We searched for the share of Si replaced by Ge that gave MoSi2 (P6_222) a formation energy of -0.42 eV/atom, within 0.02 eV/atom. The calculations used r2SCAN in VASP 6.6.1. The available settings were 0, 33.3, 50, 83.3 and 100 %. No others could be used.

We started at 83.3 %. The result was -0.10 eV/atom.

The value lay above the target. One run could not tell us which way to move. At 50 %, we got -0.21 eV/atom.

That moved toward the target, but too little. We went further, to 0 %. It gave -0.43 eV/atom.

This lay within the tolerance of the target, so we stopped.

By interpolation, exactly -0.42 eV/atom corresponded to about 2.3 %.